For NbCl4 (C2/m), I searched for the pressure that gives a density of 3.25 g/cm³, within 0.01 g/cm³. The runs used optB88-vdW in SIESTA 5.4.2. The runs are limited to 0, 0.5, 1 and 2 GPa.

At 0 GPa, the first result is 3.17 g/cm³. The current value is too low. The relevant fact here is that pressure raises the density. Following it, the next setting is 0.5 GPa. That run gives 3.25 g/cm³. That is within the tolerance, so the search stops here.